Crystals of space group P-3m1 with a given elastic constant C13

Which of 12 crystals of space group P-3m1 has an elastic constant C13 of 171.4 GPa, within 7.0 GPa? The elastic constant C13 is calculated for one candidate at a time with MACE-MPA-0 in MACE. Earlier calculations provide the mean nearest-neighbour distance for every candidate, as shown below.

| candidate | mean nearest-neighbour distance (Å) |
|---|---|
| Hf5TiC2N4 | 2.250 |
| AlAuS2 | 2.528 |
| CoAuSn2 | 2.634 |
| BaMg2As2 | 2.846 |
| Ti2NbCN2 | 2.154 |
| TaNb2Ru9 | 2.768 |
| SrCd2As2 | 2.850 |
| EuCd2SbAs | 2.898 |
| Y2ScN3 | 2.379 |
| Ba3ZrTi2O9 | 2.186 |
| ScAu2BiO4 | 2.105 |
| HfTa2CN2 | 2.203 |

The choice is guided by earlier results for crystals of space group P-3m1, in which the elastic constant C13 is mostly lower where the mean nearest-neighbour distance is larger.

1. For BaMg2As2, the first candidate, the elastic constant C13 comes out as 32.1 GPa.
2. Since the value is too low, Hf5TiC2N4 follows, with its smaller mean nearest-neighbour distance of 2.250 Å. The result is 173.2 GPa.

It is thus the crystal sought, found after two runs.